We look for the strain along [1-100] under uniaxial stress that brings the uniaxial stress of Ru11Mo (R32) to 4.285 GPa (tolerance 0.500 GPa), calculating with PET-OMAD-S in UPET. The calculations can be run at -1, -0.5, +0.5 and +1 % and at no other settings.

A first run at -1 % yields -4.732 GPa. More stretching needs more tensile stress. With the value so far too low, the search continues at +0.5 %, which yields 2.248 GPa. The last two runs, joined by a straight line, point to about +0.94 %. The closest setting we can use is +1 %, giving 4.421 GPa. This matches the target of 4.285 GPa within tolerance. The search stops after three runs.